Finding the pressure that gives InGeSbTe4 (I-4m2) a chosen volume per atom

Let us ask at what pressure the volume per atom of InGeSbTe4 (I-4m2) equals 29.87 Å³, allowing a tolerance of 0.20 Å³. The answer comes from calculations with PBEsol, made in CP2K. Only a discrete set of settings can be examined here, namely 0, 2, 4, 6 and 8 GPa.

At 8 GPa, the starting point, the result is 27.25 Å³. The value so far is too low. Since pressure lowers the volume per atom, the next setting lies on the side that corrects this, and it is 6 GPa. It gives 27.99 Å³. A straight line through the last two points meets the target at about 0.9 GPa. The nearest available setting, 0 GPa, yields 31.11 Å³. A straight line through the last two runs reaches the target at about 2.4 GPa. The nearest setting available is 2 GPa, which gives 29.86 Å³. With this result inside the tolerance, the search is complete. It took four runs.